The search covers 13 crystals that contain chlorine, with the aim of finding an effective electron mass of 0.634 mₑ (tolerance 0.030 mₑ). Candidates were calculated one after another with PBE in VASP 6.6.1. Earlier calculations give the following values of the band gap for the candidates.

| candidate | structure | band gap (eV) |
|---|---|---|
| Cs2HfWCl6 | P-3m1 | 0.532 |
| Sr2IBrCl2 | R3m | 4.240 |
| ZnTl2Cl4 | P2_1 | 3.975 |
| Cs3RbBr2Cl2 | I4/mmm | 4.421 |
| Na2LiBr2Cl | P3m1 | 4.288 |
| CsRbCl2 | P4/mmm | 4.885 |
| CsSrI2Cl | Pm | 3.881 |
| ZnPbCl6 | R-3 | 0.801 |
| BaMgCl2F2 | Cm | 5.262 |
| CsKAgSbCl6 | F-43m | 1.344 |
| CuCl | wurtzite | 0.564 |
| Y4BrCl3O4 | I4mm | 4.869 |
| SrAgSeCl | P4/nmm | 1.084 |

Earlier results for crystals that contain chlorine show that those with a larger band gap mostly have a larger effective electron mass. This trend guided the choice of candidates.

For ZnPbCl6, the first candidate, the calculated effective electron mass is 0.566 mₑ.

To raise the result, a candidate with a larger band gap was selected: CsKAgSbCl6, with 1.344 eV. It gives 0.354 mₑ.

Against the rule of thumb, CsKAgSbCl6 lies further from the target. Other factors than the band gap evidently matter. The search continues. To raise the result, a candidate with a larger band gap was selected: CsSrI2Cl, with 3.881 eV. It gives 0.351 mₑ.

The result for CsSrI2Cl moved away from the target, contrary to the rule of thumb, so the band gap alone does not determine the outcome. The search was continued. Since the value falls short of the target, BaMgCl2F2 was taken next because of its larger band gap of 5.262 eV. The result is 1.046 mₑ.

A straight line through the last two results puts the target at a band gap of about 4.443 eV. Of the remaining candidates, Cs3RbBr2Cl2 (4.421 eV) comes nearest and gives 0.408 mₑ.

A straight line through the last two points reaches the target at a band gap of about 4.719 eV. Among the candidates not yet calculated, Y4BrCl3O4 (4.869 eV) is closest and yields 0.652 mₑ.

The result matches the target of 0.634 mₑ within the tolerance, so this is the crystal sought.